**Hf4PtTeSeS8 (single layer): adjusting biaxial strain in its plane to reach a set mean nearest-neighbour distance**

Task: find the biaxial strain in its plane at which the mean nearest-neighbour distance of Hf4PtTeSeS8 (single layer) reaches 2.541 Å, within 0.001 Å. Calculations with PBE in the unnamed code answer this. At 0, +0.75, +1.5 and +2.25 % a run is possible, and at no other setting.

Starting at 0 % yields 2.537 Å. Because stretching a crystal usually moves its atoms apart, a value that is too low calls for a move toward +1.5 %. There the result is 2.544 Å. The last two results, joined by a straight line, point to about +0.86 %. At +0.75 %, the closest setting, the value is 2.541 Å. That is within the tolerance of the target, so the search ends.